At what share of Al replaced by Ga does the lattice parameter a of AlAgS2 (P3m1) come to 3.56 Å, within 0.01 Å? Calculations with PBEsol in SIESTA will settle this. We should keep in mind that runs can only be made at the following settings: 0, 33.3, 66.7 and 100 %.

A first run at 66.7 % yields 3.54 Å. That is too low, and from one run we cannot tell which way to go. So we try 0 % as well, which gives 3.50 Å.

We moved further from the target with that step. At 100 %, on the opposite side, the result is 3.56 Å. This result is within the tolerance, so the search is finished.